Crystals of two elements screened for a target Fermi velocity

Among 10 crystals of two elements, one is sought with a Fermi velocity of 4.95 ×10⁵ m/s, within 0.10 ×10⁵ m/s. Since each Fermi velocity must be calculated with SCAN in GPAW, the candidates are taken one by one. The calculations use structures that had previously been relaxed with PBE+D3(BJ).

The candidates and their known mean atomic mass are as follows.

| candidate | structure | mean atomic mass (u) |
|---|---|---|
| CoI2 | P4/mmm | 104.24 |
| SnTe2 | CdI2 type | 124.64 |
| CuI2 | P4/mmm | 105.78 |
| TaS2 | R3m | 81.69 |
| TaS2 | CdI2 type | 81.69 |
| HfTe2 | CdI2 type | 144.56 |
| PtTe2 | CdI2 type | 150.09 |
| NbTe2 | CdI2 type | 116.04 |
| TiSe2 | CdI2 type | 68.60 |
| WGe2 | I4/mmm | 109.70 |

In earlier results for crystals of two elements, the mean atomic mass and the Fermi velocity mostly rise together: a higher mean atomic mass goes with a higher Fermi velocity. This is used to select the next candidate.

1. The first candidate is CoI2, and its Fermi velocity comes out as 3.52 ×10⁵ m/s.
2. The value is below the target, which points to a higher mean atomic mass. Accordingly, SnTe2 (mean atomic mass 124.64 u) is calculated and gives 10.15 ×10⁵ m/s.
3. According to a straight line through the last two points, the target lies at a mean atomic mass of about 108.64 u. The remaining candidate closest to this is WGe2 (109.70 u), giving 4.82 ×10⁵ m/s.
4. The result falls short of the target. The next candidate therefore has a higher mean atomic mass: NbTe2 (116.04 u), which gives 4.88 ×10⁵ m/s.

This crystal is therefore the one that was sought, and the search ends here.